# Density across crystals of two elements: progress toward a match

We set out to find which of 14 crystals of two elements has a density of 8.09 g/cm³, within 0.40 g/cm³, calculating the density with PET-OMat-S in UPET 0.3.1 for one candidate at a time. Below, each candidate appears with its mean atomic mass, which was available from the outset.

| candidate | mean atomic mass (u) |
|---|---|
| MnW3 (R-3m) | 151.6 |
| Hf2Al3 (Fdd2) | 87.6 |
| Lu5Sn3 (P6_3/mcm) | 153.9 |
| Cr3Te4 (C2/m) | 95.2 |
| Al7Pd3 (Im-3m) | 50.8 |
| FeCo9 (Amm2) | 58.6 |
| La2O3 (P-3m1) | 65.2 |
| CoNi6 (C2/m) | 58.7 |
| TaCu2 (cubic Laves) | 102.7 |
| LiC (rock salt) | 9.5 |
| Ge4Sn (I-4m2) | 81.8 |
| Fe2Ni (Immm) | 56.8 |
| NiAg2 (Immm) | 91.5 |
| AlSi2 (R-3m) | 27.7 |

For crystals of two elements, previous results indicate that the density tends to be higher where the mean atomic mass is higher, and the choice of the next candidate followed this trend. A first calculation, for Ge4Sn, yielded a density of 5.15 g/cm³. The result was too low. We therefore chose a candidate with a higher mean atomic mass, TaCu2 with 102.7 u, and obtained 12.41 g/cm³. Following a straight line through the previous two results, we looked for a mean atomic mass near 90.3 u. The best match left was NiAg2, with 91.5 u, and it gave 9.91 g/cm³. The last two results, joined by a straight line, suggest a mean atomic mass of about 83.3 u. The nearest remaining candidate is Hf2Al3 (87.6 u), for which we found 7.98 g/cm³. With this result the sought crystal had been found, and no further candidates were examined.